Here is the question. At which pressure does the mean nearest-neighbour distance of W4Si7Ge (Amm2) reach 2.5743 Å, within 0.0009 Å? We answer it with r2SCAN calculations in VASP. The catch is that runs exist for 0, 2, 4 and 8 GPa and for nothing in between.

The search begins at 0 GPa, which gives 2.5930 Å. Right now we are too high. From physics, pressure usually brings the atoms closer together. So the next run should use 2 GPa. That run gives 2.5882 Å. The last two runs define a straight line. That line reaches the target around 7.8 GPa. So we go to 8 GPa, which gives 2.5746 Å. That result falls inside the tolerance. The search ends here, with three runs in total.